The aim is to find which of 12 crystals of two elements has a shear modulus of 10 GPa, within 2 GPa. The shear modulus is calculated for one candidate at a time with r2SCAN+D3(BJ) in the unnamed plane-wave code. Values of formation energy from earlier calculations are collected for all candidates in the following table.

```
candidate	structure	formation energy (eV/atom)
Y2O3	P-3m1	-3.88
ZrSe2	P2_1/c	-1.49
TeSe5	C2	0.00
ThS3	P2_1/m	-1.85
CS2	rutile	0.21
ZrSe2	CdI2 type	-1.58
Y2O3	Ia-3	-3.93
TiO2	I4_1/amd	-3.34
CO2	rutile	-1.40
Se2C	rutile	0.68
MoS2	P6_3/mmc	-1.07
ThSe3	P2_1/m	-1.58
```

The next candidate was chosen using a trend from earlier results for crystals of two elements: a higher formation energy mostly goes with a lower shear modulus.

Starting with Y2O3 (P-3m1), the calculated shear modulus is 55 GPa.

Since the value is too high, the next candidate is MoS2, with a higher formation energy of −1.07 eV/atom. Its result is 41 GPa.

Too high, so a crystal with a higher formation energy is tried: Se2C, at 0.68 eV/atom, which gives 2 GPa.

The last two results give a linear estimate of about 0.32 eV/atom for the formation energy. Among the candidates left, CS2 is closest with 0.21 eV/atom, and its result is 2 GPa.

The value lies below the target. The next candidate, TeSe5, has a lower formation energy of 0.00 eV/atom and gives 11 GPa.

This crystal is therefore the one the search was looking for.